Our target is a work function of 4.462 eV, with a tolerance of 0.030 eV. The candidates are 9 films with (001) faces that contain antimony. We compute their work functions one by one with PBEsol in the unnamed plane-wave code. For each candidate, the mean nearest-neighbour distance is known from earlier work. We list them here.

```json
[
  {"candidate": "AuSn2Sb2(001)", "crystal structure": "C2/c", "film": "6.5 Å", "mean nearest-neighbour distance (Å)": 2.681},
  {"candidate": "Th2SbAs(001)", "crystal structure": "–", "film": "13 Å, As at the surface", "mean nearest-neighbour distance (Å)": 3.017},
  {"candidate": "AuSnSb(001)", "crystal structure": "P2_13", "film": "10.0 Å", "mean nearest-neighbour distance (Å)": 2.692},
  {"candidate": "Ni3Sn2Sb2(001)", "crystal structure": "C2/m", "film": "15.3 Å", "mean nearest-neighbour distance (Å)": 2.555},
  {"candidate": "NiSbSe(001)", "crystal structure": "P2_13", "film": "12.1 Å", "mean nearest-neighbour distance (Å)": 2.433},
  {"candidate": "LaSb(001)", "crystal structure": "rock salt", "film": "16.4 Å", "mean nearest-neighbour distance (Å)": 3.193},
  {"candidate": "InAu3BiSb(001)", "crystal structure": "P2_1/m", "film": "8.8 Å", "mean nearest-neighbour distance (Å)": 2.707},
  {"candidate": "PtSbAs(001)", "crystal structure": "P2_13", "film": "9.3 Å", "mean nearest-neighbour distance (Å)": 2.501},
  {"candidate": "FeSbTe(001)", "crystal structure": "P2_1/c", "film": "5.9 Å", "mean nearest-neighbour distance (Å)": 2.538}
]
```

Earlier results for films with (001) faces that contain antimony show a trend. Those with a larger mean nearest-neighbour distance mostly have a smaller work function. We use this to guide the choice.

1. The search begins with AuSn2Sb2(001), which gives 4.370 eV.
2. That value is too low. A smaller mean nearest-neighbour distance should help, so we try Ni3Sn2Sb2(001) (2.555 Å). The result is 4.467 eV.

This lies within the tolerance. The search therefore stops at this crystal.